Objective: identify which of 12 crystals of space group P6_3/mmc has a volume per atom of 14.835 Å³, within 0.800 Å³. The volume per atom is calculated with MACE-MPA-0 in MACE, one candidate at a time.

Known mean atomic mass for all candidates:

```
candidate,mean atomic mass (u)
Zr3Pt,117.19
CuScO2,35.12
SrVS3,46.95
HfTi2C2,59.65
AlInCd2O5,49.62
BaNaPdH3,44.96
BaSn3,123.37
Nd,144.24
ScInSe3,79.34
Na2CdSn,69.27
LaTiPb,131.33
Li3P,12.95
```

For crystals of space group P6_3/mmc, earlier results show that those with a higher mean atomic mass mostly have a larger volume per atom. The next candidate is chosen on this basis.

Candidate 1: ScInSe3. Result: 27.329 Å³.

To bring the value down, a crystal with a lower mean atomic mass is taken: Li3P, at 12.95 u. Its result is 14.792 Å³.

Li3P meets the target with 14.792 Å³, after two runs.